This search looked for a band gap of 1.8 eV, within 0.2 eV, among 13 crystals that contain yttrium. The band gap was computed candidate by candidate with PBE0@PBE in GPAW 26.7.0. Before these calculations, the structures were relaxed with PBEsol.

The candidates and their known mean atomic masses are listed below.

| candidate | structure | mean atomic mass (u) |
|---|---|---|
| Y2CdSe4 | P3m1 | 87 |
| YAlO3 | Pnma | 33 |
| YAl2InN4 | P-42m | 39 |
| CaY2Se4 | spinel | 76 |
| Sr2YTaF12 | C222 | 42 |
| YTaO4 | I-4m2 | 56 |
| Y2GaN3 | P3m1 | 48 |
| YAlO3 | R3 | 33 |
| YNbO4 | C2/c | 41 |
| YAlSe3 | P6_3/mmc | 71 |
| Li2YBiS4 | C2/m | 55 |
| Y2SiGeO7 | Cm | 36 |
| YAlGaInO6 | R3 | 40 |

Earlier data on crystals that contain yttrium linked a higher mean atomic mass with a smaller band gap in most cases. This relation, limited to crystals that contain yttrium, directed the search.

First, YAlGaInO6 was calculated. Its band gap came out as 5.2 eV. The result lay above the target. The next candidate, YAlSe3, had a higher mean atomic mass (71 u) and gave 1.7 eV. With this result inside the tolerance, the crystal was identified and no further candidates were examined. The search used two runs.